Here we search among crystals. There are 12 crystals of space group P6_3/mmc to choose from. We want a maximum zone-centre phonon frequency without LO shift of 395.7 cm⁻¹ (within 20.0 cm⁻¹). Each calculation uses VASP 6.6.1 with PBEsol and covers one candidate.

From earlier calculations, we have the following values of volume per atom.

| candidate | volume per atom (Å³) |
|---|---|
| Zr2SN2 | 14.2 |
| YAgO2 | 16.1 |
| Ir2CS | 12.7 |
| CsNa2 | 53.9 |
| MoN2 | 9.3 |
| LaAlO3 | 13.4 |
| AlCuSe2 | 21.7 |
| YCuO2 | 15.1 |
| YAuO2 | 16.2 |
| RbNiCl3 | 23.8 |
| ZrBeSi | 14.3 |
| LaAgO2 | 18.9 |

Here a rule from crystals of space group P6_3/mmc helps. As the volume per atom goes up, the maximum zone-centre phonon frequency without LO shift mostly goes down in these crystals. We choose accordingly.

Our first calculation is for Zr2SN2. It gives 629.8 cm⁻¹. Too high, so the next pick has a larger volume per atom. That is RbNiCl3, at 23.8 Å³, and it comes out at 292.8 cm⁻¹. A linear estimate from the last two results points to a volume per atom near 20.9 Å³. The closest remaining candidate is AlCuSe2, with 21.7 Å³. Its result is 388.1 cm⁻¹. That is our crystal. In total we made three runs.